# Which of the crystals of space group Cm has the band gap we are after?

Here the goal is a band gap of 1.931 eV, to within 0.100 eV, and the candidates are 8 crystals of space group Cm. Using revTPSS in VASP 6.6.1, we calculate them one at a time. The structures themselves were not relaxed in these calculations. That step had been done earlier with PBEsol.

What we already know is the mean atomic mass of each crystal:

\begin{tabular}{lr}
\hline
candidate & mean atomic mass (u) \\
\hline
AlGa3O6 & 33.2 \\
In4Sb2AsP & 101.1 \\
MnCdSe2 & 81.3 \\
TaNbP4 & 66.3 \\
Sc2SiGeO7 & 27.5 \\
Ta3AlSi2C5 & 62.4 \\
SiSnPb & 118.0 \\
AlGa5P6 & 46.8 \\
\hline
\end{tabular}

The choice is guided by a pattern seen earlier in crystals of space group Cm. Those whose mean atomic mass is higher mostly have a smaller band gap.

Our first calculation, for In4Sb2AsP, gives 0.000 eV. Since the value falls short, we look for a lower mean atomic mass and choose TaNbP4, with 66.3 u. Its result is 0.000 eV. The value lies below the target. A crystal with a lower mean atomic mass should help, so AlGa3O6 (33.2 u) is next, giving 2.828 eV. The linear estimate from the last two results is a mean atomic mass of about 43.7 u. That makes AlGa5P6, with 46.8 u, the nearest remaining match, and it gives 1.531 eV. The trail ends here without a match. The pattern in the data points to a mean atomic mass somewhere between 33.2 u and 46.8 u, but no candidate that is still untested lies in that range. Of the crystals we did try, AlGa5P6 came nearest, with 1.531 eV.